We calculate the ionisation energy of 11 films with (11-20) faces that contain sulfur one by one with PBEsol in GPAW until one lands within 0.050 eV of 6.081 eV.

The table below lists the mean nearest-neighbour distance of each candidate from earlier calculations.

```
candidate	crystal structure	film	mean nearest-neighbour distance (Å)
CdZnS2(11-20)	R3m	5.9 Å	2.32
Zn3SeS2(11-20)	P3m1	5.8 Å	2.29
LiGaS2(11-20)	P3m1	7.6 Å	2.25
CsLuS2(11-20)	R-3m	4.0 Å	2.78
LiInS2(11-20)	R3m	3.8 Å	2.44
Pb2SeS(11-20)	R-3m	4.3 Å	2.72
GaCuSeS(11-20)	P3m1	5.8 Å	2.31
GeSnSeS(11-20)	R3m	8.0 Å	2.53
AlTlSeS(11-20)	R3m	7.3 Å	2.52
Zn3TeSeS(11-20)	P3m1	4.0 Å	2.34
AlInS3(11-20)	R3c	12.6 Å	2.39
```

For films with (11-20) faces that contain sulfur, earlier results link a larger mean nearest-neighbour distance to a lower ionisation energy in most cases, and the search follows this trend.

We start with CdZnS2(11-20), which gives 5.935 eV. The result falls short of the target. We move to a smaller mean nearest-neighbour distance and take Zn3SeS2(11-20) (2.29 Å), which yields 5.885 eV. Contrary to the guiding rule, Zn3SeS2(11-20) lands further from the target. The mean nearest-neighbour distance does not decide the outcome alone, and we go on. To raise the value, we pick a crystal with a smaller mean nearest-neighbour distance, LiGaS2(11-20) at 2.25 Å. It gives 6.061 eV. That value meets the target, which identifies this crystal and ends the search.